Selecting from crystals that contain lanthanum by formation energy

The search covers 12 crystals that contain lanthanum, and ends when a candidate with a formation energy of −0.632 eV/atom, within 0.090 eV/atom, is found. Each LDA calculation is done in CP2K 2026.2.

Each candidate's mean nearest-neighbour distance is already known from earlier work and is given in the table below.

| candidate | mean nearest-neighbour distance (Å) |
|---|---|
| LaIO (P4/nmm) | 2.7223 |
| CsLaTe2 (R-3m) | 3.3364 |
| LaAl2BiO6 (P4/nbm) | 2.0026 |
| LaFe2Si2 (I4/mmm) | 2.4225 |
| La3In4BiO12 (Pm) | 2.1882 |
| LaBi3 (Cu3Au type) | 3.4813 |
| LaNiCu4 (Cmmm) | 2.5193 |
| LaAlGa2O6 (R3) | 1.9647 |
| La2GeBr2 (R-3m) | 3.0313 |
| NaLaTe2 (R-3m) | 3.1886 |
| KLaTe2 (R-3m) | 3.2538 |
| LaH2F (P6/mmm) | 2.3312 |

For crystals that contain lanthanum, previous results suggest that the formation energy is mostly higher when the mean nearest-neighbour distance is larger, and the candidates are chosen with this in mind. The search starts with LaNiCu4, which gives −0.159 eV/atom. Too high, so La3In4BiO12 is chosen next for its smaller mean nearest-neighbour distance of 2.1882 Å. Its result is −2.445 eV/atom. A linear estimate from the last two results points to a mean nearest-neighbour distance of roughly 2.4508 Å. The closest remaining candidate is LaFe2Si2, at 2.4225 Å, which gives −0.611 eV/atom. This is the crystal that matches −0.632 eV/atom, so the search finishes here.